The mean nearest-neighbour distance of Ru3Mo2 (P3m1) depends on the strain along [0001] under uniaxial stress. The aim is a value of 2.686 Å, within 0.002 Å. The runs use r2SCAN in VASP 6.6.1. Calculations are available only at -0.75, 0, +0.75 and +1.5 %.

The search starts at 0 %. The result is 2.682 Å. A result that is too low calls for a change of setting. The change is chosen because stretching a crystal usually moves its atoms apart. +1.5 % is taken next. It yields 2.700 Å. The target lies between the results at 0 % and +1.5 %. The next run is at +0.75 %, between the two. It gives 2.692 Å. 0 % and +0.75 % are neighbouring settings. The target of 2.686 Å lies between their results. Neither result is within the tolerance. The closer one is 0 %, with 2.682 Å. A straight line between the two results reaches the target at about +0.30 %.